# Finding the pressure that gives TiTaMoC3 (P3m1) the wanted volume per atom

At what pressure does the volume per atom of TiTaMoC3 (P3m1) come to 10.23 Å³, within 0.02 Å³? This is settled by calculations with VASP 6.6.1 using HSE06. Because runs can be performed only at 0, 4, 8, 12 and 16 GPa, the discussion that follows is confined to these settings.

A calculation at 16 GPa provides the starting value of 9.90 Å³. The result so far was too low, and since pressure lowers the volume per atom, the next run used 12 GPa, which gave 10.00 Å³. A straight line through the last two runs reaches the target at about 2.8 GPa, and the nearest available setting, 4 GPa, gives 10.23 Å³. As this result falls within the tolerance around the target of 10.23 Å³, the search stopped at this point.